Screening crystals that contain barium for a given formation energy

The aim is to find which of 17 crystals that contain barium has a formation energy of -2.87 eV/atom, within 0.10 eV/atom. The formation energy is calculated for one candidate at a time, with PBE in VASP.

The candidates are listed below together with their mean nearest-neighbour distance. Each value is taken from earlier calculations.

```
candidate                  mean nearest-neighbour distance (Å)
Ba3HfPb2O9 (P4/mmm)                                      2.308
BaGe3 (R-3m)                                             2.899
Ba4Se3O (Pm-3m)                                          3.237
Ba2HfCrO6 (P4/mmm)                                       2.165
BaCd3S4 (Pm-3m)                                          2.914
BaSc2NbO6 (R32)                                          2.030
BaSrDySbO6 (F-43m)                                       2.227
BaNaLi4Si2 (P2_1/m)                                      2.799
BaFe2AsP (I4mm)                                          2.463
BaHfS3 (cubic perovskite)                                2.709
BaAl9Fe2 (P6/mmm)                                        2.537
BaPd2SbP (P4mm)                                          2.708
Ba2TaSnO6 (P4/mmm)                                       2.233
BaSrF4 (P4/mmm)                                          2.598
Ba2Sr2Si5Sn3 (Cm)                                        2.781
BaZrInSi2 (Cmmm)                                         2.785
BaHfFe2O6 (R3)                                           2.034
```

Among crystals that contain barium, a larger mean nearest-neighbour distance mostly goes with a higher formation energy, as earlier results show. The search uses this to choose the next candidate.

BaHfS3 is calculated first. The result is -1.83 eV/atom. The result is above the target. The next candidate, BaFe2AsP, has a smaller mean nearest-neighbour distance of 2.463 Å and gives -0.68 eV/atom. With BaFe2AsP, the search moved away from the target despite the rule of thumb. The mean nearest-neighbour distance is only part of the picture. Since the result lies above the target, a crystal with a smaller mean nearest-neighbour distance is taken next: BaSc2NbO6, at 2.030 Å, which gives -2.86 eV/atom. This value is within the tolerance. The search thus ends after three runs with this crystal.